Calculations with PBEsol in VASP are used to find the pressure at which NaCNO (R3m) has a band gap of 4.44 eV, within 0.01 eV. No settings other than 0, 2, 4 and 8 GPa can be used for runs.

The initial calculation is performed at 0 GPa and yields 4.39 eV.

4 GPa was chosen next and gave 4.49 eV. It was selected because the first run, made at an extreme setting, gave a value that was too low, which leaves only the settings on one side.

By linear estimate, the target should be reached at about 2.0 GPa. The next run is therefore made at 2 GPa, which gives 4.45 eV.

With this, 4.44 eV is reached within the tolerance, and no further setting is tried.

The table below lists every run described above, in the order performed.

```json
[
  {"pressure (GPa)": 0, "band gap (eV)": 4.39},
  {"pressure (GPa)": 4, "band gap (eV)": 4.49},
  {"pressure (GPa)": 2, "band gap (eV)": 4.45}
]
```